Lattice parameter a of Al5GaAs3P3 (P3m1) as a function of pressure

This part of the data set records a search for the pressure that brings the lattice parameter a of Al5GaAs3P3 (P3m1) to 3.93 Å, to within 0.01 Å, using calculations with GFN1-xTB in tblite 0.8.0. Calculations in this data set can be run only at 0, 1, 2 and 4 GPa, and no intermediate settings are available.

The initial run is made at 0 GPa and gives 3.95 Å. The result up to here was too high. Given that pressure usually shortens the lattice parameters, the appropriate next setting was 2 GPa, and it gave 3.91 Å.

According to a linear estimate based on the last two runs, the target is reached at about 1.0 GPa. The nearest available setting is 1 GPa, where the result is 3.93 Å. As this lies within the tolerance of the target, the search ended at this point.